The aim here is to find the biaxial strain in the (10-10) plane for which TiMoN2 (P3m1) has a volume per atom of 9.25 Å³, to within 0.03 Å³. Calculations were carried out with Quantum ESPRESSO at the PBEsol level. Runs are available at -4.5, -3, -1.5 and 0 % and at no other settings.

A calculation at 0 % gives a value of 9.61 Å³. The value obtained so far is too high. Since stretching a crystal usually gives it more volume, the next run was made at −3 %, which gives 9.25 Å³. This lies within the tolerance, and the search ends here.